# Share of Sb replaced by P as a means of setting the shear modulus of InSb (zinc blende)

The aim is to determine the share of Sb replaced by P for which InSb (zinc blende) attains a shear modulus of 28.59 GPa, within a tolerance of 0.60 GPa. The calculations are carried out in MACE 0.3.16 with MACE-MPA-0+D3(BJ). Calculations are available only at the following settings: 0, 25, 50, 75 and 100 %.

The search begins at 0 %, where the result is 16.92 GPa. At the extreme setting used first, the value was too low. This leaves only the settings on one side to be tried. The run at 25 % gives 17.40 GPa. The last step moved the value in the right direction but not far enough, so the next run is made further on, at 75 %. It gives 23.36 GPa. The change went the right way but fell short of the target. The setting is therefore moved further, to 100 %, where the result is 28.29 GPa. This lies within the tolerance around the target of 28.59 GPa, and the search ends after four runs.